The question here is at which biaxial strain in the (0001) plane the band gap of MoSeS (P-6m2) reaches 0.465 eV, within 0.030 eV. We answer it with LDA calculations in VASP. Runs can be done at -0.75, 0, +0.75 and +1.5 %, but not at any setting in between or beyond.

Our starting point is 0 %, which gives 0.704 eV.

That is too high, and one run does not show which way to go, so a second run is made at -0.75 %. It gives 0.745 eV.

This took us further from the target, so we switch sides and run at +0.75 %. The result is 0.544 eV.

From a straight line through the two latest results, the target should be reached at about +1.34 %. Running at +1.5 %, the nearest option, gives 0.395 eV.

The search ends without a match. The neighbouring settings +0.75 % and +1.5 % give results on either side of 0.465 eV, and neither falls within the tolerance. Closest is +1.5 %, at 0.395 eV. Drawing a straight line between them puts the target at roughly +1.15 %.